Co2NiPdGe4 (Pm): solving for the biaxial strain in the (001) plane that yields a given volume per atom

We want to find the biaxial strain in the (001) plane at which Co2NiPdGe4 (Pm) has a volume per atom of 13.920 Å³, give or take 0.010 Å³. The runs use PET-MAD-S 1.6 in UPET. Only the following settings are available for runs: -0.75, 0, +0.75 and +1.5 %.

Our first setting is 0 %, which gives 13.784 Å³.

We know that stretching a crystal usually gives it more volume. With the current value too low, the workflow steps to +0.75 % and obtains 13.865 Å³.

The last two results, joined by a straight line, point to about +1.26 %. Running at the nearest available setting, +1.5 %, gives 13.919 Å³.

That is close enough to 13.920 Å³, and the search ends after three runs.